Problem: which of 11 crystals of two elements has a volume per atom of 10.79 Å³, to within 1.00 Å³? We calculate the volume per atom with PBE in the unnamed plane-wave code, one candidate at a time. The mean atomic mass is already known for every candidate and is listed below.

\begin{tabular}{lr}
\hline
candidate & mean atomic mass (u) \\
\hline
WS3 (ReO3 type) & 70.0 \\
Na2S3 (R-3m) & 28.4 \\
CoSi (R-3m) & 43.5 \\
Yb2I (P6/mmm) & 157.7 \\
VSi (P4/mmm) & 39.5 \\
Mg3H8 (P-6m2) & 7.4 \\
Cs2Au (F-43m) & 154.3 \\
Sn3S5 (R32) & 64.6 \\
TlH2 (P4/nmm) & 68.8 \\
Y2I3 (P-3m1) & 111.7 \\
TaSi2 (P6\_422) & 79.0 \\
\hline
\end{tabular}

For crystals of two elements, earlier results suggest a simple rule: a higher mean atomic mass usually means a larger volume per atom. We let this rule steer the search. The first candidate is Cs2Au, and its volume per atom comes out as 54.85 Å³. That is too high, so the next candidate has a lower mean atomic mass: Mg3H8, with 7.4 u. It gives 10.46 Å³. So this is the crystal we were looking for.